Which of the 13 crystals that contain aluminium has a volume per atom of 21.8 Å³, give or take 0.9 Å³? I checked one candidate at a time with SevenNet-0 calculations in SevenNet 0.13.0.

Each candidate's mean atomic mass was known in advance:

| candidate | structure | mean atomic mass (u) |
|---|---|---|
| CaAl2Si2 | P-3m1 | 30.0 |
| AlGa2AsP2 | Cm | 50.5 |
| AlGaTlSb3 | Imm2 | 111.1 |
| NaAlSi2O6 | C2/c | 20.2 |
| Al2GaIn2P5 | R3m | 50.8 |
| Al2Ga2SnO8 | C2/m | 33.9 |
| Al2PtIr | P4/mmm | 110.3 |
| NbMnAlCo | F-43m | 58.4 |
| LiAlSi2O6 | C2/c | 18.6 |
| Mn4AlGaC2 | P-6m2 | 42.6 |
| AlIn2Sb3 | P3m1 | 103.7 |
| CaLaAlO4 | I4mm | 38.6 |
| AlGaInSb3 | Imm2 | 96.1 |

For crystals that contain aluminium, previous results suggest that the mean atomic mass and the volume per atom mostly rise together. Candidates with a higher mean atomic mass should therefore have a larger volume per atom, and I chose on that basis. First up was Al2GaIn2P5, with a result of 23.0 Å³. Since the result was too high, I moved to a crystal with a lower mean atomic mass, Mn4AlGaC2 (42.6 u), and got 11.2 Å³. A linear estimate from the last two results gives a mean atomic mass of about 50.0 u. The nearest candidate still left was AlGa2AsP2 (50.5 u), which gave 21.7 Å³. Since this is within the tolerance, this crystal is the answer, found after three runs.